**Search over pressure for a specified lattice parameter a of W3MoSi8 (C2/m)**

This memo sets out a search for the pressure giving W3MoSi8 (C2/m) a lattice parameter a of 12.45 Å within 0.01 Å, using PBE calculations in SIESTA. Only the settings 0, 2.5, 5 and 10 GPa are available for calculation.

We began at 0 GPa, which gives 12.50 Å.

Because pressure usually shortens the lattice parameters, a value that is too high points towards 2.5 GPa. That setting is run next and yields 12.45 Å. This meets the target of 12.45 Å within tolerance. The search is complete after two runs.